**Searching crystals that contain lanthanum for a target refractive index**

Which of 10 crystals that contain lanthanum has a refractive index of 3.0, within 0.1? The refractive index is calculated with PBEsol in Quantum ESPRESSO 7.5, one candidate at a time.

The minimum direct gap of every candidate is already known from earlier calculations. The table lists these values.

```
candidate,structure,minimum direct gap (eV)
LaOF,R-3m,4.26
Cs2LaAgCl6,Fm-3m,3.57
La2MgS4,spinel,1.62
Rb2LaAgCl6,Fm-3m,3.56
LaCuSeO,P4/nmm,1.44
KLaBrN,R3m,2.52
La2SO2,P-3m1,3.15
Cs2NaLaCl6,Fm-3m,5.08
LaSO,Cmce,1.92
LaAlO3,I4/mcm,3.57
```

The choice of candidate rests on a trend from earlier results for crystals that contain lanthanum. Those with a larger minimum direct gap mostly show a lower refractive index.

For the first candidate, La2SO2, the result is 2.3.

Too low, so we move to a smaller minimum direct gap. For LaCuSeO, with 1.44 eV, the result is 2.9.

Its value matches the target of 3.0 within the tolerance, so this is the crystal we were looking for.